Target: a lattice parameter c of 5.871 Å for AlInAs2 (P-4m2), within 0.002 Å. Setting varied: pressure. Method: SCAN in VASP. Only the settings 0, 0.5, 1 and 2 GPa can be used here, so any value in between has to be judged from these runs.

A first calculation at 0.5 GPa returns 5.859 Å.

The current value is too low, and pressure usually shortens the lattice parameters. This points to 0 GPa as the next setting. The run gives 5.871 Å. That meets the target within the tolerance, which ends the search after two runs.